### Tuning the lattice parameter c of Sr2NbBiO6 (Pmm2) by pressure

For Sr2NbBiO6 (Pmm2), the pressure that gives a lattice parameter c of 5.15 Å, within 0.04 Å, is sought with PBEsol calculations in VASP 6.6.1. Available settings for runs: 0, 4, 8 and 12 GPa, and none in between.

Starting at 0 GPa gives 5.35 Å.
It is known that pressure usually shortens the lattice parameters. With the current value too high, the next setting is 8 GPa, giving 4.72 Å.
A straight line through the last two runs reaches the target at about 2.5 GPa. The nearest available setting, 4 GPa, gives 5.16 Å.
The result lies within tolerance, and the search is complete after three runs.